Which strain along [0001] under uniaxial stress gives AlGa3Sb4 (R3m) a transverse strain of -0.169 %, within 0.030 %? To find out, we ran RPBE calculations in SIESTA 5.4.2 at several settings. We were able to run the calculations at -2, -1, +1 and +2 %, and at no other settings.

Starting at +2 %, we obtain -0.326 %. With the value too low, the choice of the next setting follows from the fact that a crystal that is stretched in one direction usually shrinks across it. Accordingly, -1 % is tried next, and it yields 0.180 %.

From a straight line through the latest two values, the target falls at roughly +1.1 %. Running the nearest setting, +1 %, gives -0.173 %. This is within the tolerance, and the search ends with three runs in total.